### Locating the biaxial strain in the (0001) plane at which RbPb2PBr2 (P-6m2) reaches a set mean nearest-neighbour distance

Question: at which biaxial strain in the (0001) plane does the mean nearest-neighbour distance of RbPb2PBr2 (P-6m2) reach 3.1666 Å, within 0.0020 Å? We answer it with calculations using PBE in Quantum ESPRESSO 7.5. The available settings are -2, -1, 0, +1 and +2 %. There are no runs at any other setting.

First run, at +1 %: 3.2010 Å. Current value: too high. The physics says that stretching a crystal usually moves its atoms apart, so the next setting is -1 %, and it yields 3.1777 Å. A linear estimate from the last two runs gives about -2.0 %. The closest available setting is -2 %, and it gives 3.1665 Å. That is within the tolerance, so the search stops here.